We search among 16 crystals of three elements for a crystal with a mean nearest-neighbour distance of 2.3135 Å, within 0.0200 Å. We calculate the mean nearest-neighbour distance for one candidate at a time with PBEsol in GPAW 26.7.0. All candidates come with a known mean atomic mass, given in the following table.

| candidate | structure | mean atomic mass (u) |
|---|---|---|
| AlGaS3 | R3c | 39 |
| Pd4PtGe | P-6m2 | 116 |
| Ga3Sb2As | Cc | 88 |
| Ta2NbGe6 | C222 | 99 |
| NaLi3H4 | Pm-3m | 6 |
| BaClF | P4/nmm | 64 |
| TiPtSn | half-Heusler | 121 |
| Ti3NbCo8 | R3m | 59 |
| CaZn2Sb2 | P-3m1 | 83 |
| Zr2HfSe6 | P-3m1 | 93 |
| Na3LiH4 | Pm-3m | 10 |
| TaWMo | Cmmm | 154 |
| LaFeNi4 | P-6m2 | 72 |
| KAgCl2 | P-3m1 | 54 |
| BaTiS3 | P6_3/mmc | 56 |
| Nb2CN | P4/mmm | 53 |

We select candidates using earlier results for crystals of three elements, in which a higher mean atomic mass mostly accompanies a larger mean nearest-neighbour distance.

1. BaTiS3 comes first, with a calculated mean nearest-neighbour distance of 2.5961 Å.
2. This is too high, so we turn to a crystal with a lower mean atomic mass: NaLi3H4, with a mean atomic mass of 6 u, gives 2.1282 Å.
3. A straight line through the last two results puts the target at a mean atomic mass of about 26 u. Of the remaining candidates, AlGaS3 comes closest (39 u) and gives 2.3842 Å.
4. To bring the value down, we move to Na3LiH4, which has a lower mean atomic mass (10 u). Its result is 2.3142 Å.

The crystal thus meets the target of 2.3135 Å, and no further candidate is needed.